## Screening of indium-doped crystals by substitution energy

Among 13 indium-doped crystals, one with a substitution energy of 6.730 eV, within 0.070 eV, was sought. Each candidate was calculated in turn with PET-OMat-S in UPET 0.3.1.

The candidates, with their distance to the site's neighbours from earlier calculations, were as follows.

| candidate | crystal structure | defect | mean distance to neighbours (Å) |
|---|---|---|---|
| SrAl4 | I4/mmm | In-doped, cell of 25 atoms | 2.7789 |
| Ge7Sn | P3m1 | In-doped, cell of 32 atoms | 2.6160 |
| Si2GeSn | Pmm2 | In-doped, cell of 24 atoms | 2.7562 |
| Al2GaN3 | Cmc2_1 | In-doped, cell of 24 atoms | 2.1150 |
| ZnSnO3 | R3c | In-doped, cell of 40 atoms | 2.1826 |
| Li2SiO3 | Cmc2_1 | In-doped, cell of 36 atoms | 2.0622 |
| SiGe2Sn | P3m1 | In-doped, cell of 32 atoms | 2.6149 |
| Cu2HgGeS4 | I-42m | In-doped, +1.5% biaxial strain in the (001) plane, cell of 32 atoms | 2.5546 |
| CaMg2Bi2 | P-3m1 | In-doped, cell of 30 atoms | 3.0451 |
| Sn3PbSe4 | Pm-3m | In-doped, cell of 32 atoms | 3.0676 |
| AlGa5Sb6 | Cm | In-doped, cell of 24 atoms | 2.8135 |
| ThGa2 | I4_1/amd | In-doped, +1.6% biaxial strain in the (001) plane, cell of 30 atoms | 2.5683 |
| Ge5Sn | P3m1 | In-doped, cell of 24 atoms | 2.6235 |

Previous results for indium-doped crystals indicated that the substitution energy mostly fell as the distance to the site's neighbours rose, those with a larger distance to the site's neighbours having a lower substitution energy. The search followed this.

The calculation for In-doped Sn3PbSe4, taken first, gave 0.041 eV.

Too low, so the search moved to a smaller distance to the site's neighbours, choosing In-doped Li2SiO3 at 2.0622 Å. It gave 6.779 eV.

The crystal sought had been found, after two runs.